We search 13 crystals that contain tantalum for a formation energy of -1.39 eV/atom, allowing 0.10 eV/atom. The formation energy of each candidate is computed separately with PBEsol in ABINIT 10.8.3. The following table gives the known mean atomic mass for all candidates.

| candidate | mean atomic mass (u) |
|---|---|
| TaAlMoC (P6_3mc) | 78.97 |
| RbLiTa2O6 (R32) | 55.03 |
| HfTaWC3 (P3m1) | 96.55 |
| TaWCN (Cm) | 97.70 |
| YTaO4 (P2_1/c) | 55.64 |
| TaMoN (P4/nmm) | 96.97 |
| TaVN2 (P-3m1) | 64.98 |
| Ta2NbN3 (P-62m) | 82.80 |
| TaNbMo2 (Cmm2) | 116.44 |
| TaW7 (Im-3m) | 183.48 |
| LuTaO4 (I4_1/amd) | 69.99 |
| TaW2MoC4 (Pmm2) | 86.58 |
| TaNb2N3 (P-62m) | 68.13 |

Earlier results for crystals that contain tantalum show that those with a higher mean atomic mass mostly have a higher formation energy. This guides the choice of candidates. First, TaNbMo2: the result is -0.07 eV/atom. Since the value is above the target, we turn to TaAlMoC, with a lower mean atomic mass of 78.97 u. It returns -0.40 eV/atom. Too high. The next choice is RbLiTa2O6, whose mean atomic mass of 55.03 u is lower, and its result is -2.65 eV/atom. The straight line through the last two results reaches the target at a mean atomic mass of about 68.44 u. Next is TaNb2N3, whose mean atomic mass of 68.13 u is nearest, and the result is -1.38 eV/atom. This crystal falls within the tolerance and is therefore the match. The search took four runs.